### Search over pressure for a prescribed Fermi velocity in In2Au (antifluorite)

The aim is to find the pressure at which the Fermi velocity of In2Au (antifluorite) equals 12.239 ×10⁵ m/s to within 0.070 ×10⁵ m/s. Calculations were performed with r2SCAN in the unnamed code. The computed settings are restricted to 0, 2, 4 and 8 GPa.

The first run, at 0 GPa, gives 11.983 ×10⁵ m/s. An end setting was used first and its value is too low. Only one side is left to search, and 4 GPa comes next, with 12.576 ×10⁵ m/s. Drawing a straight line through the last two points places the target at about 1.7 GPa. The run at 2 GPa, the nearest available setting, gives 12.244 ×10⁵ m/s. This is within the tolerance, and the search ends after three runs.

The complete set of runs, in the order performed, is given in the following table.

| pressure (GPa) | mean Fermi velocity (×10⁵ m/s) |
|---|---|
| 0 | 11.983 |
| 4 | 12.576 |
| 2 | 12.244 |